**Screening crystals of space group I-4m2 by bulk modulus**

Target: bulk modulus of 62.53 GPa, tolerance 2.00 GPa, among 9 crystals of space group I-4m2. Bulk modulus is computed per candidate, using PET-OMat-S+D3(BJ) in UPET. For each candidate, mean nearest-neighbour distance is already known from earlier calculations:

```
candidate   mean nearest-neighbour distance (Å)
GaIn2P3                                   2.464
AlGa2SbAs2                                2.503
Al2BAsP2                                  2.222
ZnCd2Te3                                  2.738
GaIn2N3                                   2.073
GaIn2Sb3                                  2.754
Zn2CdTe2Se                                2.596
In2BAs2P                                  2.362
GaIn2As3                                  2.565
```

Earlier results on crystals of space group I-4m2 show a trend: where mean nearest-neighbour distance is larger, bulk modulus is mostly lower. Candidates are chosen with this in mind. GaIn2Sb3 is run first and gives 44.36 GPa. Result too low. Next candidate GaIn2As3, mean nearest-neighbour distance 2.565 Å, smaller than before. Result 56.80 GPa. Line through the last two results: mean nearest-neighbour distance ≈ 2.478 Å. Nearest candidate left is GaIn2P3 at 2.464 Å. It gives 69.73 GPa. Straight-line estimate for mean nearest-neighbour distance: 2.520 Å. Of the remaining crystals, AlGa2SbAs2 (2.503 Å) comes closest. Result 62.12 GPa. Search closed. AlGa2SbAs2 reaches 62.12 GPa against a target of 62.53 GPa.